Which of 13 crystals that contain tellurium has an effective hole mass of 0.73 mₑ, within 0.02 mₑ? The effective hole mass is calculated for one candidate at a time with PBE in Quantum ESPRESSO 7.5.

Earlier calculations give the following band gaps for the candidates.

```
candidate	band gap (eV)
SrLi3InTe4 (P-43m)	0.91
MgZn2CdTe4 (P3m1)	0.99
Zn3Cd4Te7 (Imm2)	0.67
Mg2Zn5CdTe8 (R3m)	0.92
Ge4Te3Se (R3m)	0.34
MgPbTeSe (R3m)	0.53
Zn3Cd3Te2Se2S2 (Pc)	0.63
Mg5Te2S3 (I-4m2)	1.94
La2Te2BrCl (Pmc2_1)	0.75
Na2Bi2TeS3 (Cm)	1.13
ZnBeCdTe3 (P3m1)	1.07
Ge6SnTe6Se (Cm)	0.43
In2CdTe2Se2 (C2)	0.71
```

For crystals that contain tellurium, earlier results indicate that the effective hole mass mostly rises with the band gap: a larger band gap usually means a larger effective hole mass. This informs the selection.

The first calculation, of MgZn2CdTe4, yields 0.25 mₑ.

Too low, so the search turns to a larger band gap, choosing Mg5Te2S3 (1.94 eV), which gives 0.72 mₑ.

The search ends here, as this crystal fulfils the requirement.